### Finding the pressure that gives WMoN (R3m) a chosen change in volume per atom

The goal here is to find the pressure at which WMoN (R3m) has a change in volume per atom of −0.4 %, within 0.1 %. We answer this with PBEsol, using VASP. The runs can only be made at the following settings: 1.5, 3, 4.5 and 6 GPa.

A first calculation at 6 GPa yields −1.6 %. The first run used a setting at one end of the range, and its value came out too low. Only settings on one side remain, so the next run uses 3 GPa. It gives −0.8 %.

From the last two runs, a linear estimate gives about 1.5 GPa. The run at 1.5 GPa, the nearest setting available, yields −0.4 %. With this result close enough to −0.4 %, the search ends after three runs.